For a set of 16 crystals that contain arsenic, the task is to find one with a band gap of 4.19 eV, within 0.08 eV. Candidates are calculated one by one with r2SCAN+D3(BJ) in GPAW. The formation energy of each candidate is known from earlier calculations and is listed in the table below.

```
candidate     structure  formation energy (eV/atom)
B2AsN              Cmm2                      0.0401
SnPbAs2             R3m                     -0.0125
As2SeS2          I4_1md                     -0.0427
AsS           NiAs type                      0.2922
Mg2AsI              R3m                     -0.8191
Sb2AsTe2           C2/m                     -0.0489
Al3B5As8           P3m1                      0.1839
AlGaSbAs            R3m                     -0.3589
AsCl3        P2_12_12_1                     -0.8774
GeAsSe             Pnna                     -0.2061
GaIn2Sb2As         P3m1                     -0.2514
AlAs        zinc blende                     -0.6060
Al2InAs2P         I-4m2                     -0.5436
NbAlAs2Br2         P2/m                     -0.4218
Al4AsP3            P3m1                     -0.6902
Cd2AsCl             R3m                     -0.4785
```

The next candidate was chosen using a trend from earlier results for crystals that contain arsenic: a higher formation energy mostly goes with a smaller band gap.

The first candidate is Al2InAs2P, and its band gap comes out as 1.70 eV. Because this is too low, we move to a lower formation energy and calculate AsCl3, whose formation energy is -0.8774 eV/atom. This gives 4.14 eV. This crystal meets the target within the tolerance, which ended the search after two runs.